### Finding a crystal with a set Young's modulus among crystals with the fluorite structure

Among 10 crystals with the fluorite structure, we look for one with a Young's modulus of 28.7 GPa, to within 6.0 GPa. Calculations use PBE in Quantum ESPRESSO, one candidate per run. From earlier calculations, the formation energy of each candidate is already known:

\begin{tabular}{lr}
\hline
candidate & formation energy (eV/atom) \\
\hline
AuBi2 & -0.0530 \\
CaF2 & -3.9309 \\
CoSi2 & -0.4483 \\
LiGa2 & -0.0284 \\
BaF2 & -3.8805 \\
SrBr2 & -2.2384 \\
SrCl2 & -2.5546 \\
BaCl2 & -2.6255 \\
PbF2 & -2.4168 \\
HfO2 & -3.3962 \\
\hline
\end{tabular}

Earlier results for crystals with the fluorite structure show that those with a higher formation energy mostly have a lower Young's modulus. We use this to guide the choice.

We start with CaF2. Its Young's modulus comes out as 98.6 GPa.

The value is above the target. A higher formation energy is therefore sought, and SrCl2 (-2.5546 eV/atom) is calculated next, giving 35.1 GPa.

The linear estimate from the last two results points to a formation energy near -2.4159 eV/atom. The nearest remaining crystal is PbF2 (-2.4168 eV/atom), which gives 61.5 GPa.

With PbF2, the value moved the wrong way despite the guide, which shows that the formation energy does not decide everything. We carry on. Since the result exceeds the target, I choose SrBr2, with a higher formation energy of -2.2384 eV/atom. It yields 26.5 GPa.

The value is within the tolerance, so the search ends with this crystal after four runs.